At which biaxial strain in the (0001) plane does the density of Bi2TeSeS (R3m) reach 7.57 g/cm³, within 0.01 g/cm³? We answer this with PBE+D3(BJ) calculations in CP2K 2026.2. Only the settings -1, -0.5, 0, +0.5 and +1 % are available for runs.

At 0 %, the first calculation yields 7.51 g/cm³. So far the result is too low. We know that stretching a crystal usually lowers its density. This points to -0.5 % as the next setting, which gives 7.54 g/cm³.

The last two runs define a line that meets the target near -1.00 %. Running at -1 %, the nearest setting, gives 7.57 g/cm³. This meets the target of 7.57 g/cm³ within the tolerance, and the search stops.